This search finds the biaxial strain in the (0001) plane that gives In2Se3 (P6_1) an in-plane stress of -0.24 GPa, within 0.05 GPa. Each run is a PBEsol calculation in VASP. No setting other than -1, -0.5, +0.5 and +1 % can be run.

The first run, at +0.5 %, gives 0.23 GPa. The current value is too high, and more stretching needs more tensile stress. This points to -1 % as the next setting. It gives -0.51 GPa. The linear estimate from the last two runs is about -0.45 %. The closest setting available is -0.5 %, which gives -0.25 GPa. This matches the target within the tolerance. The search ends here, after three runs.